A screen of crystals that contain vanadium for a chosen formation energy

This search covered 11 crystals that contain vanadium and sought a formation energy of −1.339 eV/atom, within 0.060 eV/atom. Each candidate was calculated individually with PET-OMat-S using UPET. The following table lists the candidates together with their mean nearest-neighbour distance, taken from earlier calculations.

| candidate | structure | mean nearest-neighbour distance (Å) |
|---|---|---|
| VPbSbN | P3m1 | 2.32 |
| VCrP2 | P-3m1 | 2.35 |
| Cs2LiVS4 | Fddd | 2.56 |
| VCrCd2Pt2 | R3m | 2.60 |
| ZrTiV2N4 | Pmm2 | 2.09 |
| NbV2Zn | Ama2 | 2.51 |
| KVCuN2 | P-4m2 | 2.16 |
| VNi4Mo | Pmmn | 2.53 |
| Zr2Ti2VN5 | Imm2 | 2.16 |
| ZrVN2 | Pmmn | 2.14 |
| LiVS2 | C2/m | 2.43 |

Previous results on crystals that contain vanadium showed the mean nearest-neighbour distance and the formation energy mostly rising together, those with a larger mean nearest-neighbour distance having a higher formation energy. This guided the search. We began with VPbSbN, which gave −0.175 eV/atom. Since the value exceeded the target, the next candidate was chosen with a smaller mean nearest-neighbour distance. The calculation for ZrTiV2N4 (2.09 Å) yielded −1.355 eV/atom. This crystal was accordingly the one sought, and no further candidates were examined after two runs.